The question was which of 10 crystals of space group Cmcm that contain oxygen had a Debye temperature of 516.95 K, within 10.00 K. The Debye temperature was calculated for one candidate at a time with SevenNet-0 in SevenNet.

Each candidate's mean atomic mass had been known before the search and is given here.

| candidate | mean atomic mass (u) |
|---|---|
| Ti2AlO5 | 25.34 |
| TiVO4 | 27.13 |
| TaCrO4 | 49.49 |
| CdAl2O4 | 32.91 |
| NbCrO4 | 34.82 |
| MgWO4 | 45.36 |
| MgZr2O5 | 35.84 |
| MgHf2O5 | 57.66 |
| Ca4BiSbO | 72.44 |
| TiAl2O5 | 22.73 |

The search was guided by a trend seen earlier for crystals of space group Cmcm that contain oxygen: where the mean atomic mass was higher, the Debye temperature was mostly lower.

The first candidate was MgWO4, whose Debye temperature came out as 337.44 K.

A candidate with a lower mean atomic mass was needed because the result was too low. Ti2AlO5, with 25.34 u, gave 594.57 K.

Taking a linear estimate through the two latest results, the target corresponded to a mean atomic mass of about 31.38 u. CdAl2O4 came nearest with 32.91 u and gave 516.01 K.

As this crystal met the target of 516.95 K, it was taken as the result of the search.